## Selecting from crystals that contain gallium by band gap

We calculate the band gap of 11 crystals that contain gallium one after another, with PBE in Quantum ESPRESSO, until one lands within 0.100 eV of 1.206 eV.

Earlier calculations give the mean nearest-neighbour distance of each candidate:

```
candidate	mean nearest-neighbour distance (Å)
Sc3Ga2N5 (Immm)	2.17
GaSbN2 (P3m1)	2.04
GaInSb2 (P3m1)	2.74
AlGa3Sb2As2 (R3m)	2.55
Y3GaN4 (R-3m)	2.36
GaMo4P2C (P-3m1)	2.34
LiMg6GaO8 (P4/mmm)	2.04
YSc2Al2GaN6 (C2)	2.10
Ga5InAs3P3 (P31m)	2.44
LaYGa2O6 (P4/mmm)	2.09
Sc2GaInSe6 (P-6m2)	2.66
```

For crystals that contain gallium, earlier results link a larger mean nearest-neighbour distance to a smaller band gap in most cases. The search uses this to pick candidates.

The search begins with Sc3Ga2N5, whose band gap is 1.067 eV. That is too low, so the next candidate has a smaller mean nearest-neighbour distance: YSc2Al2GaN6, at 2.10 Å. It gives 1.223 eV. This is the crystal sought. The search takes two runs in all.